Among 10 crystals that contain zinc, I look for one with a minimum direct gap of 4.94 eV, within 0.20 eV, calculating one candidate at a time with HSE03 in the unnamed code. For the structures, I rely on relaxations done with PBEsol before the present calculations. Here is the known mean atomic mass of every candidate.

```
candidate	structure	mean atomic mass (u)
ZnCdO2	P-4m2	52.4
Mg7ZnSe8	Cmmm	54.2
ScZnGaO4	R3m	34.9
Mg2Zn3CdO6	R3	37.8
Mg7ZnS8	Cmmm	30.7
MgZnCdO3	P3m1	41.7
Mg3ZnO4	Cmmm	25.3
Mg7ZnO8	Cmmm	22.7
ZnIn2O4	spinel	51.3
MgZnBi4O12	Pm	62.1
```

I let earlier results for crystals that contain zinc guide the choice. In those, the minimum direct gap is mostly smaller where the mean atomic mass is higher.

Mg7ZnS8 goes first, at 3.00 eV.

That is too low, so I take a crystal with a lower mean atomic mass next: Mg7ZnO8, whose mean atomic mass is 22.7 u. It gives 5.53 eV.

From the last two results, a straight line gives about 24.6 u for the mean atomic mass. I take Mg3ZnO4 (25.3 u), the nearest candidate left, and get 5.06 eV.

It falls within the tolerance, so this crystal is the one, found after three runs.